### A screen of point defects in crystals that contain iron for a chosen defect formation energy

Which of 9 point defects in crystals that contain iron has a defect formation energy of 1.768 eV, within 0.100 eV? We calculate the defect formation energy one candidate at a time with LDA in the unnamed plane-wave code. For each candidate, the maximum shift of a host atom is known from earlier calculations and appears below.

```
candidate  crystal structure                                                                        defect  max. shift of a host atom (Å)
Fe3CoB2                 Fmm2  Fe-on-Co antisite, +1.6% biaxial strain in the (010) plane, cell of 24 atoms                           0.01
FeCoNi2B4                 Pm                              Ni-on-B antisite (site 3 of 4), cell of 32 atoms                           0.20
Fe2Co3Ni3              P-4m2                                              H interstitial, cell of 33 atoms                           0.06
MnFe               CsCl type                                           Fe-on-Mn antisite, cell of 32 atoms                           0.01
NaFeAs                P4/nmm                                              H interstitial, cell of 25 atoms                           0.19
Fe3CoNiPt               P3m1       Co-on-Fe antisite (next to 3 Co, 6 Fe, 3 Ni and 2 Pt), cell of 36 atoms                           0.01
FeCoNi                  Imm2                                              B interstitial, cell of 28 atoms                           0.16
MnFe3                  P-6m2                                  Fe vacancy (next to 12 Fe), cell of 35 atoms                           0.03
Li2FeNiO4              I-4m2                             Fe-on-Li antisite (site 1 of 2), cell of 32 atoms                           0.18
```

In earlier results for point defects in crystals that contain iron, maximum shift of a host atom and defect formation energy mostly rise together: a larger maximum shift of a host atom tends to mean a higher defect formation energy.

We start with the Fe-on-Mn antisite in MnFe, whose defect formation energy comes out as 0.051 eV.

That is too low, so the next candidate should have a larger maximum shift of a host atom: the B interstitial in FeCoNi, with 0.16 Å. It gives 0.107 eV.

The value falls short, so we look for a larger maximum shift of a host atom. The Ni-on-B antisite in FeCoNi2B4 has 0.20 Å and gives 2.787 eV.

A straight line through the last two results puts the target at a maximum shift of a host atom of about 0.18 Å. Of the crystals left, the Fe-on-Li antisite in Li2FeNiO4 comes nearest, at 0.18 Å, and gives 2.505 eV.

After four runs, the search ends without a match. Judging by the results so far and the rule that guided the search, the crystal we want should have a maximum shift of a host atom between 0.16 Å and 0.18 Å, but none of the untried candidates falls in that range. The closest result came from the Fe-on-Li antisite in Li2FeNiO4, at 2.505 eV.